The question is at which biaxial strain in the (0001) plane the band gap of Ba2TeS (R-3m) reaches 1.55 eV, within 0.01 eV. We answer it with WC calculations in PySCF 2.15.1. The calculations used structures that had first been relaxed with r2SCAN. Each run must use one of the settings -1.5, -0.75, 0, +0.75 and +1.5 %. Other settings are not available.

We start at 0 % and obtain 1.45 eV.

The result lies below the target. Since one run gives no direction, we probe at -1.5 % and get 1.34 eV.

A straight line through the last two runs reaches the target at about +1.36 %. The nearest available setting is +1.5 %, which gives 1.55 eV.

This lies within the tolerance around the target of 1.55 eV, so the search ends after three runs.